### Finding the pressure that gives Ge5TeSe4 (C2/m) the wanted lattice parameter b

At what pressure does the lattice parameter b of Ge5TeSe4 (C2/m) come to 3.979 Å, within 0.002 Å? This is settled by calculations with GPAW using r2SCAN. It should be kept in mind that the available settings are limited to 0, 0.5, 1, 1.5 and 2 GPa.

The search begins at 0 GPa, where the result is 4.019 Å. The result so far was too high, and since pressure usually shortens the lattice parameters, the next run used 1 GPa, which gave 3.998 Å. Linear estimation from the two most recent results places the target near 1.90 GPa. The closest setting on offer is 2 GPa, where the result is 3.979 Å. The result is therefore close enough to the target, and the search concluded after three runs.